Choosing the thickness of a hydrogen-capped film with (11-20) faces that gives SiC (wurtzite) a wanted ionisation energy

The task is to find the thickness of a hydrogen-capped film with (11-20) faces that gives SiC (wurtzite) an ionisation energy of 5.15 eV. The result may differ from the target by 0.02 eV. Each run uses BLYP+D3 in SIESTA. The geometries come from an earlier relaxation with PBEsol, a separate method. The available settings are limited to 4.6, 6.2, 7.7 and 9.2 Å.

The first run is at 9.2 Å. It gives 4.96 eV.

The first run was made at a setting at one end of the range, and its value was too low, so only settings on one side remain. The next run therefore uses 6.2 Å, which gives 5.15 eV.

The result lies within the tolerance. The search took two runs in total.